Calculations with r2SCAN in the unnamed plane-wave code serve to find the share of Si replaced by Au that brings the lattice parameter a of SiC (wurtzite) to 3.091 Å, to within 0.001 Å. Calculations are available only at 0, 2.78, 4.17 and 6.25 %, so the answer must be chosen from these settings.

In the first run, at 6.25 %, the value obtained is 3.102 Å. A value above the target at the extreme first setting leaves only the settings on one side. Of these, 4.17 % comes next and yields 3.093 Å. The last step went the right way but not far enough, so the next run goes further, to 2.78 %. It gives 3.087 Å. Between the neighbouring settings 2.78 % and 4.17 % the result crosses 3.091 Å, but no available setting lands within the tolerance. The closest is 4.17 %, at 3.093 Å. A linear estimate puts the crossing at about 3.7 %.